Which of 9 lead-doped crystals has a substitution energy of 6.4 eV, within 0.2 eV? The substitution energy is determined for one candidate at a time with the unnamed code using PBEsol. As a starting point, the distance to the site's neighbours of every candidate is available from earlier calculations, and these values are given in the following table.

<table>
<tr><th>candidate</th><th>crystal structure</th><th>defect</th><th>mean distance to neighbours (Å)</th></tr>
<tr><td>AlGaIn2As2P2</td><td>Cm</td><td>Pb-doped, cell of 32 atoms</td><td>2.6917</td></tr>
<tr><td>Al2O3</td><td>R3m</td><td>Pb-doped, cell of 35 atoms</td><td>2.2912</td></tr>
<tr><td>Cu3AsS4</td><td>Pmn2_1</td><td>Pb-doped, cell of 32 atoms</td><td>2.7932</td></tr>
<tr><td>ThNi2Ge2</td><td>I4/mmm</td><td>Pb-doped, +0.75% biaxial strain in the (001) plane, cell of 25 atoms</td><td>2.6553</td></tr>
<tr><td>SiO2</td><td>P3_221</td><td>Pb-doped, cell of 27 atoms</td><td>2.0328</td></tr>
<tr><td>Cu2Sb</td><td>P4/nmm</td><td>Pb-doped, cell of 24 atoms</td><td>2.8084</td></tr>
<tr><td>GeSe</td><td>–</td><td>Pb-doped, sheet, cell of 32 atoms</td><td>2.8536</td></tr>
<tr><td>Al4Ga2Sb5As</td><td>P3m1</td><td>Pb-doped, cell of 48 atoms</td><td>2.8975</td></tr>
<tr><td>Cd2Sn2Sb3P</td><td>C2</td><td>Pb-doped, cell of 32 atoms</td><td>2.8320</td></tr>
</table>

For lead-doped crystals, earlier results show that the distance to the site's neighbours and the substitution energy mostly move in opposite directions, with a larger distance to the site's neighbours usually coinciding with a lower substitution energy, and the search made use of this.

1. Beginning with Pb-doped Cu3AsS4, one obtains a substitution energy of 0.9 eV.
2. The value lies below the target, which points to a candidate whose distance to the site's neighbours is smaller. For Pb-doped Al2O3, with 2.2912 Å, the result is 6.4 eV.

As this result meets the target within the tolerance, this crystal is the one being looked for, and the search was complete after two runs.